## Finding the strain along [0001] under uniaxial stress that sets the band gap of Pb3Se2S (P-3m1)

The goal is a band gap of 0.324 eV for Pb3Se2S (P-3m1), within 0.006 eV. We vary the strain along [0001] under uniaxial stress and calculate with PBE in Quantum ESPRESSO. Calculations are available only at -1.5, -1, -0.5 and 0 %.

Run one uses 0 % and gives 0.444 eV.

The search began at an end of the available settings. That result exceeds the target. The next candidate is −0.5 %, on the only side left. It yields 0.414 eV.

Still short of the target. A run further on, at −1.5 %, yields 0.326 eV.

The result lies within the tolerance. The search ends after three runs.